Reaching a chosen strain normal to the plane in Si2N2O (Cmc2_1) by adjusting biaxial strain in the (001) plane

The question here concerns Si2N2O (Cmc2_1): what biaxial strain in the (001) plane brings its strain normal to the plane to -0.37 %, give or take 0.06 %? Calculations with PBEsol, carried out in VASP 6.6.1, provide the answer. Runs can be made at -2.4, -1.2, +1.2 and +2.4 %, but not at values in between or beyond these.

At +2.4 %, the initial run gives a value of -0.85 %.

The result up to this point is too low. It is known that a crystal that is stretched in a plane usually gets thinner across it, so the setting has to be shifted accordingly, and with +1.2 % the calculation gives -0.38 %.

Since this is within the tolerance, no further runs are needed, and the search ends after two runs.